We want the pressure at which Ge4TeSe3 (R3m) has a volume per atom of 21.8 Å³. A tolerance of 0.1 Å³ is allowed. The runs use LDA in CP2K. The setting is limited to a fixed set. It can take 0, 2, 4 and 8 GPa, and nothing in between.

First run: 0 GPa. Result: 22.7 Å³.

The value so far is too high. Since pressure lowers the volume per atom, the next setting is 4 GPa. It gives 21.2 Å³.

From the last two runs, a linear estimate gives about 2.4 GPa. The closest setting we can use is 2 GPa. This gives 21.9 Å³.

Close enough. The search stops after three runs.